**Identifying a crystal with a required band gap among crystals of three elements**

This section describes a search among 10 crystals of three elements for a band gap of 2.39 eV (tolerance 0.07 eV). Candidates were calculated sequentially with rev-vdW-DF2 in Quantum ESPRESSO. The structures employed here were taken from earlier relaxations performed with PBE.

The following table gives the known mean atomic mass for every candidate.

| candidate | mean atomic mass (u) |
|---|---|
| Pb2TeS (Pm) | 143.5 |
| Ta5NbC6 (Pmmm) | 89.1 |
| Al3InAs4 (P-43m) | 61.9 |
| HgPdSi2 (Cmcm) | 90.8 |
| Al3InSb4 (P-43m) | 85.4 |
| InPS3 (Immm) | 48.4 |
| TiWC2 (R-3m) | 63.9 |
| In2SbP (R-3m) | 95.6 |
| Al3InP4 (P-43m) | 40.0 |
| Al3InN4 (P-43m) | 31.5 |

Among crystals of three elements, a higher mean atomic mass has in earlier results mostly gone with a smaller band gap. The selection of candidates was guided accordingly. The first candidate is Ta5NbC6, for which the band gap comes out at 0.00 eV. The value lies below the target. The next candidate, Al3InN4, has a lower mean atomic mass of 31.5 u and yields 2.40 eV. This is the crystal sought, identified after two runs.